### Selection of a crystal by Young's modulus from crystals with the spinel structure

We sought, among 8 crystals with the spinel structure, a crystal with a Young's modulus of 66 GPa to within 6 GPa. Candidates were calculated one after another with PBEsol using the unnamed plane-wave code. The formation energy of each candidate, known from earlier calculations, is listed in the following table.

```
candidate  formation energy (eV/atom)
CaIn2O4                        −2.059
MgCr2Se4                       −0.674
ZnGa2O4                        −1.860
MnGa2O4                        −1.786
Cr2CdTe4                       −0.186
ZnAl2O4                        −2.696
Sc2ZnO4                        −2.981
ZnIn2O4                        −1.565
```

Among crystals with the spinel structure, a higher formation energy has mostly been found together with a lower Young's modulus in earlier results, and the selection of candidates was guided accordingly.

1. The calculation for CaIn2O4, taken first, gives 107 GPa.
2. Since the result is too high, ZnIn2O4, whose formation energy is higher at −1.565 eV/atom, was calculated next, giving 159 GPa.
3. Contrary to the rule of thumb, the result for ZnIn2O4 moved away from the target, indicating that the formation energy is not the only factor. Since the result is too high, Cr2CdTe4, whose formation energy is higher at −0.186 eV/atom, was calculated next, giving 54 GPa.
4. Linear estimation from the two most recent results points to a formation energy of about −0.344 eV/atom. Among the remaining crystals, MgCr2Se4, with −0.674 eV/atom, is closest and gave 65 GPa.

This crystal thus satisfies the target of 66 GPa within the tolerance and is the one sought.